Calculations with r2SCAN in VASP are used to determine the share of Te replaced by Se at which MgTe (zinc blende) attains a Debye temperature of 265.3 K, to within 3.0 K. Only the settings 0, 25, 50, 75 and 100 % are open to calculation, which means that the value in question has to be located within this fixed set.

We begin at 25 %, where the calculation gives 211.7 K.

The value so far lies below the target, but one run alone does not reveal the direction in which to move, so a second is made at 50 %, giving 226.1 K.

The last step went the right way but not far enough, so the next run goes further, to 75 %. It gives 244.0 K.

The direction was right but the step too small, so the next run is made further on, at 100 %, and gives 263.6 K.

The result falls within the tolerance of the target, and the search is complete after four runs.